A search of crystals that contain oxygen for a given band gap

The question in this section is which of 10 crystals that contain oxygen has a band gap of 3.5 eV, to within 0.2 eV. The band gap was calculated one candidate at a time with PBEsol in VASP 6.6.1.

The mean atomic mass was already available for all the candidates and is listed below.

```
candidate       structure  mean atomic mass (u)
Ag2O                Pn-3m                  77.2
In2O         antifluorite                  81.9
SrO                I4/mmm                  51.8
MgPbO2           P6_3/mmc                  65.9
H21ClO10               P1                   6.8
Mg2H2O3             P-3m1                  14.1
Ta3Au2AsO13           P-6                  64.2
Mg2SO                P3m1                  24.2
SnO           zinc blende                  67.4
GaO                 P-6m2                  42.9
```

For crystals that contain oxygen, earlier results suggest that a higher mean atomic mass usually goes with a smaller band gap. This trend helped to decide which candidate to try next.

The search started with SnO, giving a band gap of 0.0 eV.

The value is below the target, so the next candidate has a lower mean atomic mass. This is Mg2H2O3 (14.1 u), which gives 3.9 eV.

A linear estimate based on the last two results suggests a mean atomic mass of about 19.6 u. Of the remaining crystals, Mg2SO (24.2 u) lies nearest to this, and its result is 1.5 eV.

The closest result obtained was 3.9 eV, for Mg2H2O3. According to the trend in the results and the guiding rule, a mean atomic mass between 14.1 u and 24.2 u would be needed, but no candidate left to try had a value in that range, and so the search was brought to an end at this point.